# Finding the biaxial strain in the (001) plane at which Pd4Se (P-42_1c) reaches a given mean nearest-neighbour distance

Calculations with r2SCAN in VASP 6.6.1 are used to find a biaxial strain in the (001) plane for Pd4Se (P-42_1c). At that setting, the mean nearest-neighbour distance should equal 2.4582 Å within 0.0010 Å. Calculations are available only at the following settings: -1, -0.5, 0, +0.5 and +1 %.

The search starts at 0 %, which gives 2.4720 Å. The current value is too high. We recall that stretching a crystal usually moves its atoms apart. This points to -0.5 % as the next setting, and the calculation gives 2.4646 Å. The last two runs define a straight line. It meets the target at roughly -0.93 %. The closest setting available is -1 %, with a result of 2.4578 Å. That value falls within the tolerance, and the search stops here.